Which pressure gives CsYTi2O6 (P4/mmm) a lattice parameter a of 3.984 Å, within 0.004 Å? We address this with PBE calculations in Quantum ESPRESSO. Calculations are available only at 0, 2.5, 5, 7.5 and 10 GPa.

Our first run uses 5 GPa and returns 3.951 Å. The result to date is too low. The next step follows from the fact that pressure usually shortens the lattice parameters. Setting 2.5 GPa gives 3.971 Å.

Fitting a straight line to the last two points gives roughly 0.9 GPa. The nearest setting we can use is 0 GPa. It returns 3.993 Å. Settings 0 GPa and 2.5 GPa are adjacent, and their results enclose the target of 3.984 Å. Neither is within the tolerance. The search therefore ends without a match. The nearest result is 3.993 Å, obtained with 0 GPa. Interpolation suggests about 1.0 GPa.